At what shear strain between [110] and [001] does the mean nearest-neighbour distance of LaNi2P2 (I4/mmm) reach 2.455 Å, to within 0.001 Å? We answer this with calculations using MACE-MPA-0 in MACE 0.3.16. We can carry out runs at 0, +1.2, +2.4 and +3.6 % and at no other settings.

Starting at 0 %, we find 2.464 Å. Starting at an end of the range gave a value that was too high. That leaves a single direction to search in, and the next choice is +2.4 %. It yields 2.448 Å.

The last two points, joined by a straight line, reach the target at about +1.3 %. At +1.2 %, the nearest setting, the result is 2.456 Å. The search is finished, since this value is close enough to 2.455 Å. It took three runs.